Using PBE in CP2K 2026.2, we searched for the biaxial strain in the (010) plane that brings the mean nearest-neighbour distance of Si3GeSn4 (Pmm2) to 2.618 Å, with a tolerance of 0.003 Å. The calculations could only be carried out at -2.4, -1.2, 0, +1.2 and +2.4 %, so the answer has to be read from these settings.

A first run at 0 % yielded 2.602 Å. Since stretching a crystal usually moves its atoms apart, and the value found so far was too low, the search shifted to +2.4 %, where the result was 2.632 Å.

The last two runs, joined by a straight line, point to about +1.3 %. At +1.2 %, the nearest setting we could use, the calculation gave 2.617 Å. This brought the search to an end after three runs: the setting +1.2 % gives 2.617 Å, as close to 2.618 Å as required.